Tuning the mean nearest-neighbour distance of CrMoS4 (P-6m2) by biaxial strain in the (0001) plane

The aim is to find the biaxial strain in the (0001) plane at which the mean nearest-neighbour distance of CrMoS4 (P-6m2) reaches 2.3446 Å, within 0.0010 Å. This is determined from r2SCAN+rVV10 calculations in the unnamed code. No runs can be made at settings other than -1.2, 0, +1.2 and +2.4 %.

The search begins at +2.4 %, which gives 2.3647 Å. The last result is too high. Given that stretching a crystal usually moves its atoms apart, the search moves to +1.2 %. This setting yields 2.3548 Å. Fitting a straight line to the last two results puts the target near 0.0 %. The run is made at 0 %, the nearest available setting, giving 2.3450 Å. The value falls inside the tolerance, which ends the search.